## Locating a target band gap among crystals of space group R3

A band gap of 3.5 eV, to within 0.1 eV, is the aim of a search among 9 crystals of space group R3. Candidates are calculated one at a time with r2SCAN in GPAW. The crystal structures had been relaxed beforehand with PBEsol.

The table below gives the mean atomic mass, which is known beforehand for each candidate.

| candidate | mean atomic mass (u) |
|---|---|
| Al5GaN6 | 24 |
| TiCdSb2S6 | 60 |
| BaZrFe2O6 | 44 |
| LiTa2AuO6 | 66 |
| Y4AlGaN6 | 45 |
| Li2NbBiO6 | 41 |
| Al2Ga5BiO12 | 40 |
| YAlGa2O6 | 35 |
| Si3Ge3N8 | 30 |

Among crystals of space group R3, a smaller band gap is mostly seen where the mean atomic mass is higher, according to earlier results. This guides the selection.

1. The search starts with Y4AlGaN6, giving 2.5 eV.
2. Too low a value is obtained, so the search moves to a lower mean atomic mass. For YAlGa2O6, with 35 u, the result is 4.0 eV.
3. From a linear estimate through the last two results, the target corresponds to a mean atomic mass of about 38 u. The closest remaining candidate is Al2Ga5BiO12, with 40 u, which yields 2.6 eV.

The search was stopped after three runs. A mean atomic mass between 35 u and 40 u is indicated for the wanted crystal, but none of the remaining candidates lies in that interval. The nearest value, 4.0 eV, was found for YAlGa2O6.